Selection of crystals of three elements by mean nearest-neighbour distance

Among 13 crystals of three elements, one is sought whose mean nearest-neighbour distance equals 1.8191 Å, to within 0.0300 Å. Candidates are calculated one after another with rev-vdW-DF2, using VASP.

The table below gives the mean atomic mass, known in advance, for every candidate.

```
candidate  structure  mean atomic mass (u)
WMo2S6         P-6m2                  63.1
SnSO            P3m1                  55.6
SnPbI4          C2/m                 138.9
PtSnTe4         P2/m                 137.4
HfWTe4          P3m1                 145.5
Ba2Cu2O3        C2/m                  64.2
Hf3TiSe8       P-3m1                 101.3
GeSeS             Pc                  61.2
PdSeO3        P2_1/m                  46.7
VP2S6             R3                  33.9
TiTeSe        P2_1/m                  84.8
In8Se7S          R3m                  94.0
Ge4Te3Se          Pm                  94.0
```

The choice of candidates rests on earlier findings for crystals of three elements, according to which their mean atomic masses and mean nearest-neighbour distances mostly increase together. The first calculation concerns In8Se7S and yields a mean nearest-neighbour distance of 2.6430 Å. The value lies above the target. The next candidate is therefore PdSeO3, with a lower mean atomic mass of 46.7 u, and its calculation yields 1.8100 Å. This crystal thus satisfies the condition of the search, which ends here.